# Reaching a target mean nearest-neighbour distance in Hf2InC (P6_3/mmc) by adjusting the strain along [1-100] under uniaxial stress

We want to find the strain along [1-100] under uniaxial stress at which Hf2InC (P6_3/mmc) has a mean nearest-neighbour distance of 2.4959 Å, give or take 0.0004 Å. To find it, we run PBE calculations in the unnamed plane-wave code. The available settings are limited to -1.2, 0, +1.2 and +2.4 %.

Starting at 0 %, the result is 2.4951 Å.

Our current value is too low, and stretching a crystal usually moves its atoms apart. The search therefore moves to +1.2 %, which gives 2.4960 Å. The result is close enough to the target, so we are done after two runs.